The search here runs through 12 crystals that contain indium, looking for a band gap of 2.1 eV within 0.1 eV. Each candidate is calculated in turn with HSE06, using VASP. Structural relaxation was done beforehand, with PBE.

The mean atomic mass of every candidate is already known and is listed below.

```
candidate	mean atomic mass (u)
ScAl2InN4 (P3m1)	34
NaMn2InTe4 (I-42m)	95
Al2InAs2P (Imm2)	58
AlGa2InAs4 (P-42m)	73
GaInCu2O4 (Pmma)	47
GaInSbP (R3m)	84
AlGa2InO6 (R3)	38
Sc4InN5 (C2/m)	36
In4SbAs3 (P-43m)	101
Al3InP4 (R3m)	40
InCuSe2 (Pmn2_1)	84
Y4Sc2GaInN8 (Pm)	46
```

For crystals that contain indium, earlier calculations suggest that the band gap is mostly smaller when the mean atomic mass is higher. The choice of candidates follows that trend. A calculation for GaInCu2O4 opens the search and yields 1.7 eV. Below the target, then. Next in line is AlGa2InO6, chosen for its lower mean atomic mass of 38 u, and it gives 4.1 eV. A straight line through the last two results puts the target at a mean atomic mass of about 46 u. Of the candidates left, Y4Sc2GaInN8 comes nearest (46 u), and it gives 1.8 eV. A linear estimate aims at a mean atomic mass of about 45 u, and Al3InP4, at 40 u, is the nearest candidate remaining. It gives 1.9 eV. In the end, no crystal turned up. Between 38 u and 40 u is where the mean atomic mass of the sought crystal ought to fall, according to both the rule behind the search and the values obtained so far, but every candidate not yet tried lies outside that band. The best near miss was Al3InP4, at 1.9 eV.